**Screening films with (10-10) faces by density of states near the Fermi level**

Which of the 14 films with (10-10) faces has a density of states near the Fermi level of 0.51 states/eV per atom, within 0.02 states/eV per atom, is found by calculating candidates in turn with LDA in GPAW 26.7.0.

From earlier calculations, the mean nearest-neighbour distance of every candidate is known. The values are:

```
candidate,crystal structure,film,mean nearest-neighbour distance (Å)
NbSiC2(10-10),P6_3mc,13.7 Å,1.91
Nb2GaC(10-10),P6_3/mmc,10.7 Å,2.27
TiWC2(10-10),R-3m,3.5 Å,2.02
MnPdGe(10-10),P-62m,4.0 Å,2.52
ZrN(10-10),NiAs type,5.5 Å,2.17
YMgGa(10-10),P-62m,6.2 Å,2.77
LiFeS2(10-10),P-3m1,11.6 Å,2.25
MoP(10-10),NiAs type,8.3 Å,2.36
Ta2NbC3(10-10),P-3m1,8.1 Å,2.06
ScRuGe(10-10),P-62m,5.9 Å,2.52
Mo3AsP2(10-10),–,"8 Å, As at the surface",2.38
CuO(10-10),wurtzite,5.4 Å,1.80
RbC8(10-10),P6/mmm,8.5 Å,1.58
NiSe(10-10),NiAs type,9.4 Å,2.40
```

In earlier results for films with (10-10) faces, the mean nearest-neighbour distance and the density of states near the Fermi level mostly rise together: a larger mean nearest-neighbour distance, a higher density of states near the Fermi level. This trend guides the search among the candidates. For NiSe(10-10), the first candidate, the calculated density of states near the Fermi level is 0.61 states/eV per atom. Too high, so a smaller mean nearest-neighbour distance is chosen: LiFeS2(10-10), at 2.25 Å. Result: 0.51 states/eV per atom. LiFeS2(10-10) meets the target with 0.51 states/eV per atom, after two runs.